### Finding the share of Sb replaced by As that gives Al4Sb3P (P-43m) a chosen density

The question is at which share of Sb replaced by As the density of Al4Sb3P (P-43m) reaches 3.666 g/cm³, within 0.020 g/cm³. Calculations with PBE in ABINIT answer it. The available runs are limited to 0, 33.3, 66.7 and 100 %.

The first run, at 100 %, gives 3.310 g/cm³. Too low a result at the end of the range leaves only one direction open. The first run gave such a result. The next run therefore uses 66.7 %. It yields 3.501 g/cm³.

A straight line through the last two points crosses the target at about 38 %. The run at 33.3 %, the nearest setting, gives 3.665 g/cm³. The result is close enough to the target. The search took three runs.

The table that follows summarises the runs. Their order is the order of calculation.

| share replaced (%) | density (g/cm³) |
|---|---|
| 100 | 3.310 |
| 66.7 | 3.501 |
| 33.3 | 3.665 |